## Which of the indium-doped crystals has the wanted substitution energy

We search 10 indium-doped crystals for one with a substitution energy of 0.9 eV. A deviation of up to 0.1 eV is accepted. Each candidate is calculated in turn with PBEsol in VASP.

The change in volume per atom of every candidate is known from earlier calculations. It is shown below.

\begin{tabular}{lrrr}
\hline
candidate & crystal structure & defect & change in volume (\%) \\
\hline
GeSn3O8 & Cmmm & In-doped, cell of 24 atoms & 1.359 \\
Ti2AlN & P6\_3/mmc & In-doped, cell of 32 atoms & 1.091 \\
ZrO2 & Pca2\_1 & In-doped, cell of 24 atoms & 1.232 \\
AlMoSi & P3\_212 & In-doped, cell of 27 atoms & 1.788 \\
Hg2TeS & R3m & In-doped, cell of 28 atoms & 0.755 \\
AlGa2P3 & P3m1 & In-doped, cell of 48 atoms & 0.850 \\
Nb6SnPb & Pm-3 & In-doped, cell of 32 atoms & 0.030 \\
NbSnS2 & P6\_3/mmc & In-doped, cell of 32 atoms & -0.093 \\
Si5Sn & I-4m2 & In-doped, cell of 30 atoms & -0.099 \\
GaAlN2 & Cm & In-doped, cell of 36 atoms & 2.295 \\
\hline
\end{tabular}

For indium-doped crystals, earlier results link change in volume per atom and substitution energy. When the change in volume per atom is larger, the substitution energy is mostly higher as well. This guides the search.

The first candidate is In-doped ZrO2. Its substitution energy comes out at 7.8 eV. The value lies above the target. So the next candidate should have a smaller change in volume per atom. We take In-doped Si5Sn, whose change in volume per atom is -0.099 %. The result is 0.7 eV. By a straight line through the last two results, the target lies near a change in volume per atom of -0.062 %. We take In-doped NbSnS2, whose change in volume per atom of -0.093 % is closest among those left. It gives 0.0 eV. Against the rule of thumb, In-doped NbSnS2 moved the value away from the target. The change in volume per atom is therefore not the only thing that matters. The search proceeds. Since the result is too low, the next candidate has a larger change in volume per atom. It is In-doped Nb6SnPb, whose change in volume per atom is 0.030 %. The calculation gives 0.9 eV. This crystal meets the target within the tolerance. No further candidates are needed.